One of 14 crystals of space group Pm that contain sulfur is wanted whose volume per atom is 19.87 Å³ within 0.30 Å³. The volume per atom comes from rev-vdW-DF2 runs in CP2K, one crystal per run. For all candidates, the mean atomic mass is known in advance:

| candidate | mean atomic mass (u) |
|---|---|
| W4TeSe3S4 | 102.3 |
| SnSeS | 76.6 |
| WSn3Te7S | 122.1 |
| Zr4Se7S | 79.1 |
| W3MoTe3SeS4 | 103.1 |
| ScNbSe2S2 | 60.0 |
| TiWMo2S8 | 56.7 |
| WMo3Te4Se3S | 104.3 |
| NaAuH2S2 | 47.7 |
| Ge4Se7S | 72.9 |
| W2Te3S | 130.4 |
| Ge4TeSe2S | 76.0 |
| TiSnSe2S2 | 64.8 |
| WMo3Te3Se3S2 | 96.3 |

Earlier results for crystals of space group Pm that contain sulfur show that those with a higher mean atomic mass mostly have a larger volume per atom. This guides the choice of candidates.

ScNbSe2S2 comes first and gives 22.03 Å³.

The value exceeds the target, so the next candidate has a lower mean atomic mass. NaAuH2S2, at 47.7 u, gives 17.38 Å³.

A straight line through the last two results gives a target mean atomic mass of about 54.3 u. TiWMo2S8, at 56.7 u, is the closest one left and yields 18.34 Å³.

No crystal was found. Judging by the results and the search rule, the mean atomic mass should lie between 56.7 u and 60.0 u, yet every remaining candidate falls outside this interval. Closest was TiWMo2S8, with 18.34 Å³.